The target for BaCaZrHfO6 (Pmmm) is a lattice parameter b of 5.82 Å, within 0.01 Å. The setting to find is the pressure, and PET-MAD-S 1.6 calculations in UPET 0.3.1 are used for it. The available settings are 0, 3, 6 and 9 GPa, and no others.

A first run at 0 GPa comes out at 5.85 Å.

We are too high at the moment. Since pressure usually shortens the lattice parameters, 3 GPa is the sensible next step. It comes out at 5.82 Å.

That is within the tolerance, so the search stops here.